### Dependence of the Fermi velocity of InCo2Ni (I4/mmm) on biaxial strain in the (001) plane, with a search for a set value

At which biaxial strain in the (001) plane the Fermi velocity of InCo2Ni (I4/mmm) reaches 2.18 ×10⁵ m/s, within 0.01 ×10⁵ m/s, is determined below by a series of rVV10 calculations in VASP 6.6.1. The available runs are restricted to the settings -1.2, 0, +1.2 and +2.4 %.

A first calculation at 0 % gives 2.22 ×10⁵ m/s.
This is above the target, and a single run does not show in which direction to move. A second run is therefore made at −1.2 %. It gives 2.26 ×10⁵ m/s.
The last two results, joined by a straight line, reach the target at roughly +1.2 %. At +1.2 %, the nearest available setting, the result is 2.18 ×10⁵ m/s.
The value is within the tolerance of the target, so the search stops here, after three runs in total.